The task is to find the biaxial strain in the (0001) plane at which GaN (wurtzite) has a band gap of 3.870 eV, within 0.020 eV. For this, calculations are made with PBE0@PBE in GPAW. A different method, PBEsol, had been used to relax the crystal structures before these calculations were made. The choice of settings is limited, since a run can be set up only at -2, -1, 0, +1 and +2 %.

A value of 3.577 eV is found in the first run, which is made at +2 %. The first run was made at an end of the range, and the value obtained was too low. Only the settings on one side therefore remain, so 0 % is tried next. It gives 3.863 eV. This is within the tolerance, so the search is complete.